### Volume per atom of WP2 (C2/m) as a function of strain along [001] under uniaxial stress

The task is to find the strain along [001] under uniaxial stress at which WP2 (C2/m) has a volume per atom of 14.85 Å³, within 0.01 Å³. The runs use PBE in VASP 6.6.1. Only the following settings are available: -2.4, -1.2, 0, +1.2 and +2.4 %.

At +2.4 %, the first run gives 15.00 Å³. Because stretching a crystal usually gives it more volume and the current value is too high, the next setting to try is 0 %. This yields 14.85 Å³. The tolerance is met. The search stops here.